This search concerns W3MoO12 (Amm2): which strain along [010] under uniaxial stress gives a transverse strain of 0.9 %, within 0.1 %? Each run is a PET-MAD-S 1.6 calculation in UPET 0.3.1. We can only run the calculations at -2.4, -1.2, +1.2 and +2.4 %.

At −1.2 %, the first result is 0.5 %. The value so far is too low. Since a crystal that is stretched in one direction usually shrinks across it, we move to −2.4 %, which gives 0.9 %. The result matches the target within the tolerance, so we stop here.